Finding the biaxial strain in the (001) plane that gives BaCaTi2O6 (P4/mmm) a chosen mean nearest-neighbour distance

The question here is at which biaxial strain in the (001) plane the mean nearest-neighbour distance of BaCaTi2O6 (P4/mmm) reaches 2.1127 Å, within 0.0009 Å. We answer it with rigid-ion Morse calculations in LAMMPS. The list of possible settings is short: 0, +1.5, +3 and +4.5 %. Nothing outside that list can be run.

We begin at 0 %, which gives 2.1062 Å. The value so far is too low. We know that stretching a crystal usually moves its atoms apart, so the next setting should be on the side this points to. That is +1.5 %, and it gives 2.1132 Å. This is close enough to 2.1127 Å, and we can stop after two runs. Between the runs, we can interpolate: exactly 2.1127 Å would come at about +1.39 %.